Using PBEsol in VASP, I calculate the Debye temperature of 13 crystals that contain cadmium one at a time until one reaches 257.26 K within 10.00 K.

I list below the known volume per atom of the candidates, as obtained in earlier calculations.

| candidate | volume per atom (Å³) |
|---|---|
| CdBi2O6 (P-31m) | 14.1 |
| NaCdF3 (cubic perovskite) | 16.7 |
| Mg3CdO4 (Pm-3m) | 10.6 |
| V2ZnCdO7 (C2) | 12.9 |
| CdCl2 (Pnnm) | 24.3 |
| Zn3CdSe4 (Cm) | 23.8 |
| ZnCdCu2O4 (P4/mmm) | 10.4 |
| CdHg2SeS2 (Cmc2_1) | 26.4 |
| Ba3CdO4 (Pm-3m) | 19.0 |
| HfCdO3 (R3c) | 12.6 |
| InCd2AgSe4 (I-42m) | 27.8 |
| ZnCd2S3 (Imm2) | 22.8 |
| Zn5CdTe5S (P3m1) | 27.4 |

Earlier results for crystals that contain cadmium show that those with a larger volume per atom mostly have a smaller value of Debye temperature. I use this to choose the next candidate.

The search begins with NaCdF3. Its Debye temperature is 289.12 K.

Above the target. A crystal with a larger volume per atom comes next, ZnCd2S3 with 22.8 Å³, giving 254.89 K.

This crystal meets the target, and I end the search.